# Finding the strain along [001] under uniaxial stress that gives AlF3 (ReO3 type) a set volume per atom

Which strain along [001] under uniaxial stress gives AlF3 (ReO3 type) a volume per atom of 11.88 Å³, within 0.02 Å³? Runs with PBEsol in VASP settle it. Only -1.5, 0, +1.5 and +3 % are available as settings for the runs.

Starting point: 0 %, giving 11.74 Å³. So far the result is too low, and stretching a crystal usually gives it more volume. The search therefore moves to +3 % and obtains 12.02 Å³. The linear estimate from the last two runs is about +1.5 %, so the next run is at +1.5 %, the closest available setting: 11.88 Å³. The result is close enough to 11.88 Å³, and the search ends here.